Which of 13 crystals of space group P4/nmm has a density of 12.082 g/cm³, within 0.300 g/cm³? To find out, we run PET-OMAD-S calculations in UPET, one candidate per run. For every candidate, we already know the mean atomic mass, listed here:

| candidate | mean atomic mass (u) |
|---|---|
| Ta2CN | 96.98 |
| Cu2Sb | 82.95 |
| RbLiSe | 57.13 |
| LaIO | 93.94 |
| CaSnBN | 45.90 |
| HfSiSe | 95.18 |
| Be2CdGe2 | 55.14 |
| ZrAgSi2 | 63.82 |
| LaIr2As2 | 134.64 |
| WO3 | 57.96 |
| BaAl2 | 63.76 |
| ZrTaN | 95.39 |
| AgBiTeO | 115.11 |

We can lean on earlier results here. For crystals of space group P4/nmm, a higher mean atomic mass mostly comes with a higher density.

The first candidate is Cu2Sb, and it gives 8.736 g/cm³. The result lies below the target. The next candidate therefore has a higher mean atomic mass, namely AgBiTeO at 115.11 u, and gives 9.277 g/cm³. This undershoots. The search turns to LaIr2As2, whose mean atomic mass is higher at 134.64 u. The result is 12.121 g/cm³. Here we have it: this crystal is the one we wanted.